At which biaxial strain in the (0001) plane does the volume per atom of MgZnO2 (P-6m2) reach 10.957 Å³, within 0.020 Å³? This is answered with PBEsol calculations in VASP 6.6.1. Runs are available only at -2, -1, 0, +1 and +2 %.

Starting at 0 %, the calculation gives 11.193 Å³. The value is too high. Since stretching a crystal usually gives it more volume, the next setting is -2 %, which gives 10.957 Å³. This meets the target of 10.957 Å³ within tolerance, so no further runs are needed.